Using VASP with PBE, the search determines the biaxial strain in the (001) plane at which the strain normal to the plane of Si3GeSn2 (Imm2) equals 1.347 %, within a tolerance of 0.200 %. Runs are possible only at the following settings: -2, -1, +1 and +2 %.

A first calculation at +2 % yields −1.655 %.

The value obtained so far is too low. Because a crystal that is stretched in a plane usually gets thinner across it, the search moves to −1 %, which gives 0.867 %.

The linear estimate from the last two runs is about −1.6 %. Taking the nearest available setting, −2 %, the calculation gives 1.817 %.

Between −2 % and −1 %, two neighbouring settings, the result crosses the target of 1.347 %, although neither run lands within the tolerance. The workflow reports −2 % as the closest, with 1.817 %, and notes that interpolating linearly between the two results gives about −1.5 %.